# Selecting from crystals of three elements by longitudinal speed of sound

The aim is to find, among 10 crystals of three elements, a crystal whose longitudinal speed of sound is 5.59 km/s to within 0.10 km/s. The longitudinal speed of sound was computed with PET-OMAD-S in UPET, one candidate at a time.

The following table lists the mean nearest-neighbour distance of each candidate, taken from earlier calculations.

| candidate | structure | mean nearest-neighbour distance (Å) |
|---|---|---|
| Zn3CdTe4 | P-43m | 2.6608 |
| CaPd2Si2 | I4/mmm | 2.5588 |
| Pd6Si2Ge | P-6 | 2.4769 |
| In2AsP | Pm | 2.5738 |
| Hf3TiN4 | P4/mmm | 2.1752 |
| RbK3Cl4 | Pm-3m | 3.1653 |
| Al2SbP | R-3m | 2.6041 |
| Al2InN3 | I-4m2 | 1.9478 |
| YRh3C | Pm-3m | 2.2300 |
| Ta2VN3 | P-6m2 | 2.1508 |

Among crystals of three elements, a larger mean nearest-neighbour distance mostly goes with a lower longitudinal speed of sound, according to earlier results. This guides which candidate to try next. For the first candidate, Zn3CdTe4, the calculation yields a longitudinal speed of sound of 3.64 km/s. The result falls short of the target, which points to a crystal with a smaller mean nearest-neighbour distance. For Ta2VN3, with 2.1508 Å, the value is 6.87 km/s. Fitting a straight line to the last two results gives a mean nearest-neighbour distance of about 2.3529 Å for the target. The next candidate is YRh3C (2.2300 Å), the nearest one remaining, which gives 5.66 km/s. This crystal satisfies the target of 5.59 km/s, which ends the search.